This search goes through 10 crystals that contain bismuth, one at a time, until one shows a band gap of 1.734 eV within 0.100 eV. Method: HSE06 in VASP 6.6.1. These calculations use structures previously relaxed with PBEsol.

Candidates with their known mean atomic mass:

```
candidate         structure  mean atomic mass (u)
Cu3BiSe4               C2/m                    89
GaInBi2               P-4m2                   151
Bi4INO4                C2/m                   104
NaZr2BiO6            P4/mmm                    51
Sr2ScBiO6               R-3                    53
InBiSb2               P-4m2                   142
LiBiS3                 R-3c                    62
ScBiO3     cubic perovskite                    60
Ga4Bi2SbP             I-42m                   106
CaMg2BiP               P3m1                    66
```

Among crystals that contain bismuth, a higher mean atomic mass has mostly gone with a smaller band gap in earlier results, so that guides which candidate to try.

1. The first candidate is Ga4Bi2SbP. Its band gap comes out as 0.000 eV.
2. That is below the target, so the next candidate should have a lower mean atomic mass: ScBiO3, whose mean atomic mass is 60 u. It gives 1.722 eV.

The search ends here, with this crystal as the answer.